We search 14 crystals that contain gallium for one with a formation energy of -0.5616 eV/atom, within 0.0900 eV/atom, computing candidates one by one with PBE in CP2K.

Earlier calculations give the volume per atom of each candidate, listed below.

```json
[
  {"candidate": "NbGaO4", "structure": "Cmmm", "volume per atom (Å³)": 11.4},
  {"candidate": "Ga3In3Sb5As", "structure": "Cm", "volume per atom (Å³)": 32.3},
  {"candidate": "AlGaO3", "structure": "Pmn2_1", "volume per atom (Å³)": 14.6},
  {"candidate": "GaIn2P3", "structure": "Imm2", "volume per atom (Å³)": 24.7},
  {"candidate": "LaGa2Pd", "structure": "Cmmm", "volume per atom (Å³)": 21.9},
  {"candidate": "Sr2VGaO6", "structure": "Fm-3m", "volume per atom (Å³)": 11.9},
  {"candidate": "Ga2In5As3P4", "structure": "R3m", "volume per atom (Å³)": 26.4},
  {"candidate": "LuYGaN3", "structure": "Imm2", "volume per atom (Å³)": 12.9},
  {"candidate": "Sc2AlGaO6", "structure": "R3", "volume per atom (Å³)": 10.7},
  {"candidate": "Ga2PN", "structure": "P3m1", "volume per atom (Å³)": 16.3},
  {"candidate": "AlGa2P3", "structure": "Cm", "volume per atom (Å³)": 21.0},
  {"candidate": "ScGa3O6", "structure": "R3", "volume per atom (Å³)": 10.6},
  {"candidate": "Ga2In2Sb3N", "structure": "R3m", "volume per atom (Å³)": 29.0},
  {"candidate": "LuAlGa2O6", "structure": "Cm", "volume per atom (Å³)": 12.2}
]
```

The choice is guided by earlier results for crystals that contain gallium: where the volume per atom is larger, the formation energy is mostly higher as well.

A first run on NbGaO4 yields -2.2386 eV/atom. Since the result falls short, the next pick has a larger volume per atom: AlGa2P3 at 21.0 Å³, yielding -0.5283 eV/atom. Here the search ends, since this is the crystal that was looked for.